### Setting the mean nearest-neighbour distance of Sc2Si2O7 (Fd-3m) by shear strain between [001] and [110]

At what shear strain between [001] and [110] does the mean nearest-neighbour distance of Sc2Si2O7 (Fd-3m) reach 1.858 Å, within 0.001 Å? Calculations with rigid-ion Morse in LAMMPS answer this. Only 0, +2.25, +4.5 and +6.75 % are open to calculation.

We start at 0 % and get 1.876 Å.
The result is too high, and the first run sat at the edge of the range. So only one direction is left. Running +4.5 % gives 1.858 Å.
Close enough to the target of 1.858 Å. The search ends after two runs.